To find the pressure that brings the Fermi velocity of Al (fcc) to 16.028 ×10⁵ m/s (within 0.040 ×10⁵ m/s), I ran a series of r2SCAN calculations with VASP 6.6.1. Only the following settings are available for the runs: 0, 4, 8, 12 and 16 GPa.

I started at 12 GPa, which gives 15.767 ×10⁵ m/s.
This falls short of the target. To find out which way to move, the next run is at 8 GPa, and it comes out at 15.499 ×10⁵ m/s.
From the last two results, a straight line hits the target at roughly 15.9 GPa. The nearest setting, 16 GPa, gives 16.055 ×10⁵ m/s.
That meets the target within the tolerance, and the search ends here.